Calculations with HSE06@PBE in GPAW 26.7.0 determine which biaxial strain in the (010) plane brings the band gap of BaSn2PbO6 (Pmm2) to 3.15 eV, within 0.03 eV. All calculations start from structures relaxed earlier with r2SCAN. The settings at which a run can be performed are -4.5, -3, -1.5 and 0 %, and no intermediate values are available.

Starting point: 0 %, with a result of 2.64 eV.

Because the starting setting lies at the edge of the range and its result is too low, the remaining settings all lie on one side. Of these, -3 % is run next and yields 3.00 eV.

The last two runs define a straight line that meets the target at about -4.2 %. At -4.5 %, the nearest setting available, the result is 3.16 eV.

That lies within the tolerance, so no further run is needed. Total: three runs.